**Search over share of Cl replaced by I for a target shear modulus of LiCl (rock salt)**

The aim was to find the share of Cl replaced by I at which the shear modulus of LiCl (rock salt) reached 23.6 GPa, within 0.4 GPa. Each run was a PBEsol calculation in Quantum ESPRESSO 7.5. Only 0, 25, 50, 75 and 100 % were available as settings for the runs.

The first run, at 50 %, gave 16.8 GPa. The value fell short of the target, and one run alone gave no direction. A run at 75 % followed and gave 15.7 GPa. The last step went the wrong way, so the next run was at 0 %, on the other side. It gave 23.7 GPa. Since this lay within the tolerance, the search was complete. Interpolating between the runs put exactly 23.6 GPa at about 0.7 %.

The following table records every run described above, in order of execution.

| share replaced (%) | shear modulus (GPa) |
|---|---|
| 50 | 16.8 |
| 75 | 15.7 |
| 0 | 23.7 |